This section looks for one among 11 crystals that contain silicon with a density of 8.98 g/cm³, within 0.30 g/cm³. Candidates are calculated one at a time with rev-vdW-DF2 in CP2K 2026.2.

The candidates and their known values of mean atomic mass are shown below.

```
candidate,mean atomic mass (u)
Si3Ge2C3 (P3m1),33.19
CdSiP2 (R3m),50.61
Si6SnPb (P-42m),61.80
Ni7PtSi8 (Cm),51.91
Zr2SiN3 (P-3m1),42.09
TiSi2C3 (Imm2),23.34
ZrHfPdSi (Pm),101.05
NbRuSi (half-Heusler),74.02
Si5Ge3PbC3 (P3m1),50.13
Pt2Si (I4/mmm),139.41
ZrW3Si4Ge (Cm),91.97
```

Earlier work on crystals that contain silicon gives a rule. A higher mean atomic mass mostly means a higher density. The search follows this rule.

The search starts with CdSiP2. It gives 3.74 g/cm³. Since this is too low, ZrHfPdSi is chosen next. Its mean atomic mass, 101.05 u, is higher. It gives 9.17 g/cm³. That matches the target. No further crystal needs to be checked.